To answer at which biaxial strain in the (0001) plane the strain normal to the plane of NiPtTe2 (R3m) reaches 2.1 % within 0.2 %, runs with PBEsol in VASP are carried out. Only the settings -1.6, -0.8, +0.8 and +1.6 % were available for the runs.

At +1.6 %, the first run yields -2.0 %. It is known that a crystal that is stretched in a plane usually gets thinner across it. With the present value too low, the next run therefore uses -0.8 %, which yields 1.1 %.

A straight line through the last two runs reaches the target at about -1.57 %. The nearest available setting is -1.6 %, and it gives 2.1 %. The tolerance is satisfied at this point, which concludes the search.